Searching films with (110) faces for a target surface energy

Among 12 films with (110) faces, I search for a surface energy of 1.93 J/m² within 0.07 J/m², using PBEsol in VASP for one candidate after another. The mean nearest-neighbour distance of each candidate is known from earlier calculations and is listed below.

| candidate | crystal structure | film | mean nearest-neighbour distance (Å) |
|---|---|---|---|
| NbFeSb(110) | half-Heusler | 4.2 Å | 2.34 |
| TaReTe2S2(110) | Imm2 | 10.2 Å | 2.47 |
| AlNiCu(110) | I4mm | 4.1 Å | 2.40 |
| MgCuSn(110) | half-Heusler | 8.7 Å | 2.62 |
| MgAu(110) | CsCl type | 18.4 Å | 2.80 |
| Cu(110) | fcc | 3.8 Å | 2.43 |
| Al4CoRh2Ru(110) | P4mm | 6.2 Å | 2.50 |
| TiVFe2(110) | P4/mmm | 6.1 Å | 2.40 |
| Al4Ni(110) | I4/m | 4.3 Å | 2.52 |
| Ta4SeS(110) | P4mm | 4.7 Å | 2.57 |
| Li3ICl2(110) | I4/mmm | 13.7 Å | 2.51 |
| ScS(110) | rock salt | 3.6 Å | 2.44 |

In earlier results for films with (110) faces, the surface energy mostly falls as the mean nearest-neighbour distance rises, so a larger mean nearest-neighbour distance points to a lower surface energy. I picked candidates on that basis.

ScS(110) comes first, and its surface energy is 1.15 J/m². The result is too low. I move to a smaller mean nearest-neighbour distance and try NbFeSb(110) (2.34 Å), which gives 2.09 J/m². The result is too high. I move to a larger mean nearest-neighbour distance and try TiVFe2(110) (2.40 Å), which gives 2.66 J/m². Contrary to the rule of thumb, TiVFe2(110) took the value further from the target. The mean nearest-neighbour distance clearly does not decide everything, and I go on. Since the value is above the target, I choose Cu(110), whose mean nearest-neighbour distance is larger at 2.43 Å. Its result is 1.90 J/m². It matches the target of 1.93 J/m², so the search ends with this crystal.